# The work function of NbSe2 (P-6m2) as a function of number of layers

The question addressed is which number of layers brings the work function of NbSe2 (P-6m2) to 5.585 eV, within 0.005 eV. Answers are obtained from PBE+D3(BJ) calculations carried out in VASP. Calculations are available only at the following settings: 1, 2, 3 and 5 layers.

Starting at 1 layer, one obtains 5.494 eV. The initial calculation was made at an extreme setting and produced a value below the target. This leaves only settings on one side, and the search proceeds to 2 layers, for which the result is 5.558 eV. The previous step went the right way without going far enough. A run at 3 layers, beyond it, yields 5.564 eV. Although the change was in the right direction, the target was not reached. Continuing to 5 layers yields 5.587 eV. This is within the tolerance around the target, and no further runs are needed. The search required four runs in total.